Our aim is to find the biaxial strain in the (001) plane at which Al3InN4 (Pm) has a band gap of 2.48 eV, within 0.01 eV. To this end we carry out a series of r2SCAN calculations in VASP. Here the choice is limited: a run can be performed at 0, +1, +2 and +3 %, and at no other setting.

At +1 %, the first calculation gives a value of 2.58 eV. That lies above the target. With only one run we do not yet know which way to move, so we add a run at 0 %, which yields 2.62 eV. By a linear estimate from the last two runs, the target should lie at about +3.5 %. The run at +3 %, the nearest setting available, gives 2.48 eV. The result therefore lies close enough to the target of 2.48 eV, and we stop after three runs.